Which strain along [0001] under uniaxial stress brings Si11Ge3 (R3m) to the wanted uniaxial stress

The question was at which strain along [0001] under uniaxial stress the uniaxial stress of Si11Ge3 (R3m) reaches -1.6 GPa, within 0.2 GPa. I answered it with PBEsol calculations in CP2K. For the setting itself, the options are limited to -1, -0.5, +0.5 and +1 %.

At -0.5 %, the first result was -0.8 GPa.

With the current value too high, and given that more stretching needs more tensile stress, the sensible next step was -1 %. It produced -1.7 GPa.

That was close enough, so the search ended after two runs.